Finding the pressure that gives Pd3Se2 (R32) the right mean nearest-neighbour distance

To settle which pressure yields a mean nearest-neighbour distance of 2.487 Å for Pd3Se2 (R32), within 0.004 Å, a series of r2SCAN calculations was run in the unnamed code. Because runs can only be performed at 0, 2.5, 5, 7.5 and 10 GPa, the question comes down to choosing among these settings.

Starting at 0 GPa, the calculation returns 2.544 Å.

So far the result is too high. Physics offers a guide here: pressure usually brings the atoms closer together. Following that hint, the next run uses 2.5 GPa and yields 2.522 Å.

Fitting a straight line to the last two points puts the target near 6.5 GPa. At 7.5 GPa, the nearest setting available, the result is 2.486 Å.

This is within the tolerance of the target value, so no further runs are needed.

The table below lists every run described above, in the order in which it was carried out.

| pressure (GPa) | mean nearest-neighbour distance (Å) |
|---|---|
| 0 | 2.544 |
| 2.5 | 2.522 |
| 7.5 | 2.486 |